**The effective electron mass of Li2MgSi2O6 (R-3) as a function of pressure**

For Li2MgSi2O6 (R-3), the task is to locate the pressure that gives an effective electron mass of 0.508 mₑ, with a tolerance of 0.004 mₑ. The runs are done with PBE in Quantum ESPRESSO. The calculations can only be run at the following settings: 0, 3, 6, 9 and 12 GPa.

The search begins at 12 GPa, where the value is 0.527 mₑ. Since the first run, made at the end of the range, gave a value that was too high, every setting that could lower it lies on the same side. We take 9 GPa next and find 0.517 mₑ. From a straight line through the two latest points, the target should lie near 6.3 GPa. The closest setting available, 6 GPa, yields 0.508 mₑ. With this value inside the tolerance, the search is complete after three runs.